### Finding the pressure at which K5AgTe3 (P-62m) reaches a wanted minimum direct gap

The task is to find the pressure that brings the minimum direct gap of K5AgTe3 (P-62m) to 1.166 eV within 0.006 eV. I use PBEsol in VASP for each run. I can only carry out calculations at 0, 0.5, 1 and 2 GPa and at no other setting.

The first run, at 1 GPa, gives 1.135 eV.
The value is below the target. To learn which direction raises it, I run a second point at 2 GPa and get 1.070 eV.
From the last two points, a straight line gives roughly 0.52 GPa. The closest setting I can use is 0.5 GPa, and it gives 1.162 eV.
That is close enough to the target of 1.166 eV, and I stop.